Finding the biaxial strain in the (0001) plane that sets the maximum zone-centre phonon frequency without LO shift of MgGeN2 (P3m1)

This search looks for the biaxial strain in the (0001) plane at which the maximum zone-centre phonon frequency without LO shift of MgGeN2 (P3m1) comes to 832.6 cm⁻¹, within 1.0 cm⁻¹. Each run uses PBEsol in GPAW. Only the values -2.25, -1.5, -0.75 and 0 % can be sampled in the calculations.

A first run at -0.75 % yields 840.9 cm⁻¹.

Too high so far. To find the direction, a second run is made at -2.25 %, giving 857.7 cm⁻¹.

A linear estimate from the last two runs puts the target near -0.01 %. The closest setting is 0 %. It gives 832.0 cm⁻¹.

The value is within the tolerance. No further runs are needed. The search took three runs.